## Identifying a crystal with a given bulk modulus among crystals with the Heusler structure

We search 11 crystals with the Heusler structure for one with a bulk modulus of 191 GPa within 6 GPa, calculating bulk modulus with PET-OMat-S in UPET for one candidate at a time. The mean nearest-neighbour distance of the candidates, known from previous calculations, is listed below.

| candidate | mean nearest-neighbour distance (Å) |
|---|---|
| Li2TlAg | 2.861 |
| Fe2CoRh | 2.542 |
| NbCo2Ag | 2.619 |
| TiAl2Ag | 2.771 |
| FeCo2Ge | 2.484 |
| MnRh2Si | 2.588 |
| Cr2CoRh | 2.551 |
| Al2CoIr | 2.550 |
| LiCd2Ru | 2.813 |
| GaFeCo2 | 2.477 |
| Li2AlAg | 2.717 |

Candidates are ordered using a trend found earlier for crystals with the Heusler structure, in which a larger mean nearest-neighbour distance mostly goes with a lower bulk modulus.

For FeCo2Ge, the first candidate, the calculated bulk modulus is 168 GPa. The last value lies below the target. Moving to a smaller mean nearest-neighbour distance, GaFeCo2 (2.477 Å) is calculated, and 192 GPa is obtained. This crystal meets the criterion. The search ends after two runs.